# Finding the pressure that gives WSe2 (P6_3/mmc) a chosen lattice parameter c

Here the task is to find the pressure that brings the lattice parameter c of WSe2 (P6_3/mmc) to 12.89 Å, with a tolerance of 0.03 Å. The runs are done with MACE-MPA-0+D3(BJ) in MACE 0.3.16. The runs I have available cover 0, 1.5, 3 and 6 GPa and nothing in between.

At 6 GPa I obtain 12.62 Å. Since the value is too low and pressure usually shortens the lattice parameters, I shift to 1.5 GPa. The result there is 13.03 Å.

A straight line through the last two runs reaches the target at about 3.0 GPa. The nearest setting available is 3 GPa, which gives 12.90 Å. That is within the tolerance, so I stop here.

I collect every run from the steps above in the following table, in the order in which they were made.

<table>
<tr><th>pressure (GPa)</th><th>c (Å)</th></tr>
<tr><td>6</td><td>12.62</td></tr>
<tr><td>1.5</td><td>13.03</td></tr>
<tr><td>3</td><td>12.90</td></tr>
</table>